### Matching a required elastic constant C33 within crystals that contain aluminium

Among 13 crystals that contain aluminium, one with an elastic constant C33 of 329 GPa, within 9 GPa, is sought. Calculations use PET-OMat-S in UPET, one candidate per run. Known volumes per atom of the candidates, from earlier calculations, are as follows.

```
candidate    structure  volume per atom (Å³)
Zn2AlCu3        P4/mmm                 13.01
TiAl2Pt         P4/mmm                 15.51
Al5NiPt            R3m                 14.95
BaTaAl4Au4        P4mm                 20.25
InAlN2          P4/mmm                 11.02
Cr6AlSiC4        P-6m2                 10.10
Nb2AlAsS4        P-3m1                 19.10
InAlSb2          P-4m2                 33.20
Al3GaFeNi3        P4mm                 12.02
ZnAl3Co12       P4/mmm                 11.44
AlGa6Sb3As4        R3m                 26.36
Al7Co            P-6m2                 15.43
AlGaIn3N5          R3m                 14.10
```

Within crystals that contain aluminium, earlier results link a larger volume per atom to a lower elastic constant C33 in most cases. The selection relies on this.

1. The first candidate is Al5NiPt, with an elastic constant C33 of 190 GPa.
2. Since the value falls short of the target, Cr6AlSiC4 is chosen next for its smaller volume per atom of 10.10 Å³. Result: 364 GPa.
3. Joining the last two results by a straight line gives a volume per atom of roughly 11.08 Å³ for the target. The closest candidate left is InAlN2, with 11.02 Å³. It gives 293 GPa.

The volume per atom window set by the results and the search rule, 10.10 Å³ to 11.02 Å³, contains no untried candidate, so the search ends without a match. The closest result was for Cr6AlSiC4, which gave 364 GPa.